## Adjustment of biaxial strain in the (010) plane to reach a set volume per atom for CrAgO2 (C2/m)

Calculations with PBEsol in VASP 6.6.1 were used to find at which biaxial strain in the (010) plane the volume per atom of CrAgO2 (C2/m) came to 11.481 Å³, within 0.020 Å³. The runs were restricted to the following settings: -1.5, -0.75, 0, +0.75 and +1.5 %.

Starting at 0 %, the calculation returned 11.519 Å³.

It was known that stretching a crystal usually gives it more volume. As the value was too high, -0.75 % was chosen next, and it gave 11.414 Å³. The search ended without a matching setting. Between -0.75 % and 0 %, which were adjacent, the results bracketed 11.481 Å³ without either lying within the tolerance. The nearest value, 11.519 Å³, belonged to 0 %. A straight line through both results crossed 11.481 Å³ near -0.27 %.